Which of 10 crystals of two elements has an elastic constant C12 of 113.7 GPa, within 4.0 GPa? Candidates are calculated one by one, using optPBE-vdW in VASP 6.6.1.

Earlier calculations give the following values of volume per atom for the candidates.

```
candidate,structure,volume per atom (Å³)
CaO,rock salt,14.15
MnGa2,P4/mmm,16.22
BeO,rock salt,6.13
CO2,P4_2/mnm,14.61
MgO,rock salt,9.56
MnIn2,P4/mmm,21.80
SrO,rock salt,17.64
CO,P2_13,21.03
PbO,rock salt,18.38
Ge3C,P-4m2,17.73
```

For crystals of two elements, previous results indicate that the elastic constant C12 is mostly lower where the volume per atom is larger. The choice of the next candidate follows this trend.

MnIn2 was calculated first and gives 7.6 GPa.

Next comes CaO, chosen for its smaller volume per atom of 14.15 Å³ because the last result was too low, and it yields 55.0 GPa.

This is below the target, so a crystal with a smaller volume per atom was chosen next: MgO, whose volume per atom is 9.56 Å³. It gives 89.7 GPa.

The last two results, joined by a straight line, point to a volume per atom of about 6.39 Å³. BeO, with 6.13 Å³, is the closest remaining candidate and gives 214.2 GPa.

Search closed after four runs. On the results to date and the rule used to guide the search, the required crystal should have a volume per atom between 6.13 Å³ and 9.56 Å³. None of the candidates not yet tried falls within that range. The nearest result was that of MgO, at 89.7 GPa.